I searched 11 crystals that contain aluminium for a longitudinal speed of sound of 5.6 km/s, allowing 0.1 km/s. The calculations were made with PBEsol in the unnamed code, one candidate after another. From earlier calculations, the volume per atom of every candidate is already known. The values are as follows.

| candidate | structure | volume per atom (Å³) |
|---|---|---|
| AlAgSiTe2Se2 | C2 | 26.8 |
| Al6Cu3PtRu2 | P4/mmm | 13.3 |
| Ti3Ta3Al2 | R32 | 16.6 |
| ZnAlSbSe | R3m | 25.9 |
| AlGaSbP | Pmm2 | 24.3 |
| Al2In3P5 | R3m | 23.3 |
| Sc3AlN4 | P4/mmm | 10.5 |
| TiAl2Rh | P3m1 | 15.2 |
| AlAg | WC type | 16.2 |
| ScAlInBP4 | Cm | 18.1 |
| AlGa2Cd3Bi3Te3 | Cm | 32.9 |

For crystals that contain aluminium, earlier results indicate that the longitudinal speed of sound is mostly lower where the volume per atom is larger. The choice of candidates followed this.

1. The first candidate was ZnAlSbSe, for which the longitudinal speed of sound came out as 4.4 km/s.
2. To bring the value up, the next crystal needed a smaller volume per atom. I took Al2In3P5, with 23.3 Å³, and the result was 5.6 km/s.

This is the crystal sought. The search took two runs in total.